The aim is to find the pressure at which the volume per atom of Ta4WN4Cl4 (P3m1) reaches 15.35 Å³, to within 0.10 Å³. The volume per atom is calculated with rev-vdW-DF2 in VASP. Calculations are available only at the following settings: 0, 2, 4 and 6 GPa.

The first run, at 0 GPa, gives 17.29 Å³. Because pressure lowers the volume per atom, a value that is too high points the search towards 2 GPa, where the result is 16.51 Å³. That moved towards the target without reaching it, so the search goes further, to 4 GPa, which gives 15.98 Å³. On a straight line through the two latest runs, the target falls at about 6.4 GPa. At 6 GPa, the nearest setting, the value is 15.29 Å³. This value is acceptable, being within the tolerance, and the search concludes with four runs in all.